For Si7Ge3 (R3m), the mean nearest-neighbour distance depends on the pressure. The aim is to find the setting that gives 2.336 Å within a tolerance of 0.002 Å, and MACE-MPA-0 calculations in MACE 0.3.16 are used for this. The settings at which a calculation may be performed are restricted to 0, 1.5, 3 and 6 GPa.

At 0 GPa, the calculation yields 2.383 Å. It is known that pressure usually brings the atoms closer together. With the current value too high, the setting is therefore moved to 1.5 GPa, and 2.370 Å is obtained. If the last two points are joined by a straight line, the target is met at roughly 5.4 GPa. At 6 GPa, the nearest setting that can be used, the result is 2.337 Å. This is within the tolerance, and the search is ended.